Among 9 films with (11-20) faces, we seek one whose ionisation energy is 5.896 eV within 0.040 eV, calculating candidates one by one with PBEsol in VASP 6.6.1.

For each candidate, the band gap is known from earlier calculations and appears in the following table.

```
candidate         crystal structure    film  band gap (eV)
BaSrO2(11-20)                 P-6m2   9.1 Å           1.02
Al4InP5(11-20)                  R3m   5.9 Å           0.45
In2AsN(11-20)                  P3m1   7.7 Å           0.39
CaMgS2(11-20)                  R-3m   3.8 Å           2.64
MgO(11-20)                 wurtzite   6.6 Å           3.07
MgTe(11-20)                wurtzite  13.7 Å           2.59
LiAgCl2(11-20)                 R-3m   3.7 Å           3.97
Ga3AlAs4(11-20)                 R3m   4.0 Å           1.59
ScGa2InN4(11-20)               P3m1   6.7 Å           1.50
```

For films with (11-20) faces, earlier results link a larger band gap with a higher ionisation energy in most cases, which indicates where to look next.

1. The first candidate is Ga3AlAs4(11-20), with an ionisation energy of 5.335 eV.
2. With the result below the target, the search moves to a larger band gap and takes MgTe(11-20) (2.59 eV), which gives 5.914 eV.

With this result the crystal sought is found, and no further candidates are examined.